**The Fermi velocity of VB (Cmcm) as a function of biaxial strain in the (001) plane**

The question here is which biaxial strain in the (001) plane gives VB (Cmcm) a Fermi velocity of 3.77 ×10⁵ m/s, within 0.01 ×10⁵ m/s, and we settled it with PBE calculations in Quantum ESPRESSO. The available runs are restricted to -0.75, 0, +0.75 and +1.5 %, and intermediate settings were not computed.

A first calculation at 0 % yields 3.87 ×10⁵ m/s.

As the result is too high and the direction is not yet known, a second run at -0.75 % followed, giving 3.91 ×10⁵ m/s.

The last two runs, joined by a straight line, suggest roughly +1.88 %, and the nearest setting we could use, +1.5 %, yields 3.77 ×10⁵ m/s.

At +1.5 % we obtain 3.77 ×10⁵ m/s, close enough to 3.77 ×10⁵ m/s, and the search is complete after three runs.